I looked for the share of Co replaced by Ir at which AlCo (CsCl type) has a density of 13.449 g/cm³, within 0.400 g/cm³. The runs used PET-OMAD-S in UPET 0.3.1. We can only run it at 0, 33.3, 66.7 and 100 %.

I began with a run at 33.3 %. It came out at 8.978 g/cm³. The value was too low. With one point I didn't know the direction, so I tried 100 %. That gave 13.630 g/cm³. This lies within the tolerance of the target. The search took two runs. Between the runs, an interpolation puts exactly 13.449 g/cm³ near 97.4 %.